# Tuning the maximum zone-centre phonon frequency without LO shift of Bi2S3 (single layer) by biaxial strain in its plane

We search for the biaxial strain in its plane that brings the maximum zone-centre phonon frequency without LO shift of Bi2S3 (single layer) to 239.0 cm⁻¹ within 0.8 cm⁻¹, using SevenNet-0 in SevenNet. Runs are available at 0, +1.2, +2.4 and +3.6 % and at no other setting.

A first calculation at 0 % gives 245.2 cm⁻¹.

The opening run at the edge of the range returns a value above the target. That leaves settings on one side only, and +2.4 % comes next, with a result of 234.1 cm⁻¹.

A straight line through the two latest points meets the target near +1.3 %. At +1.2 %, the closest available setting, we obtain 238.6 cm⁻¹.

That meets the target of 239.0 cm⁻¹ within the tolerance, and the search stops after three runs.